### Selecting among films that contain boron a crystal with a prescribed work function

From 14 films that contain boron, a crystal is to be identified whose work function is 4.3 eV, within 0.1 eV. The work function is obtained one candidate at a time from PBE calculations in Quantum ESPRESSO. For each candidate, the mean nearest-neighbour distance has already been calculated. The values are as follows.

| candidate | crystal structure | film | mean nearest-neighbour distance (Å) |
|---|---|---|---|
| NbB(001) | Cmcm | 9.5 Å | 2.0725 |
| LaNiBN(001) | P4/nmm | 14.9 Å | 1.9142 |
| Mn3CrB4(001) | – | 8 Å, Cr at the surface | 1.9354 |
| NiB(001) | Cmcm | 6.0 Å | 1.9290 |
| ScNbB2(100) | Pmn2_1 | 4.7 Å | 2.0511 |
| B3AsN2(100) | C2/m | 10.8 Å | 1.5954 |
| TiBeB(11-20) | P-6m2 | 4.9 Å | 1.9923 |
| YB12(001) | Fm-3m | 7.5 Å | 1.7537 |
| TiNbB2(100) | Pmn2_1 | 9.3 Å | 2.0501 |
| FeCoB2(010) | Pmc2_1 | 3.9 Å | 1.8645 |
| B3PN2(010) | Cm | 8.0 Å | 1.4834 |
| V3B2(100) | P4/mbm | 11.5 Å | 2.0467 |
| Zr2BC(10-10) | R-3m | 3.9 Å | 2.2804 |
| VB2(11-20) | P6/mmm | 6.0 Å | 1.8940 |

The choice is guided by earlier results for films that contain boron: where the mean nearest-neighbour distance is larger, the work function mostly takes a smaller value. The first candidate is B3PN2(010), whose work function comes out as 5.7 eV. The value is too high. Taking YB12(001) next, whose mean nearest-neighbour distance is 1.7537 Å and thus larger, gives 5.2 eV. A straight line through the last two results puts the target at a mean nearest-neighbour distance of about 2.2402 Å. Of the crystals left, Zr2BC(10-10) comes nearest, with 2.2804 Å. It gives 3.5 eV. The last two results suggest, by a linear estimate, a mean nearest-neighbour distance of about 2.0325 Å. V3B2(100) is closest among those left, at 2.0467 Å. It yields 4.1 eV. The last two results, joined by a straight line, point to a mean nearest-neighbour distance of about 1.9688 Å. The nearest candidate left is TiBeB(11-20) (1.9923 Å), which gives 4.3 eV. The result matches the target of 4.3 eV within the tolerance, so this crystal is the one looked for, found after five runs.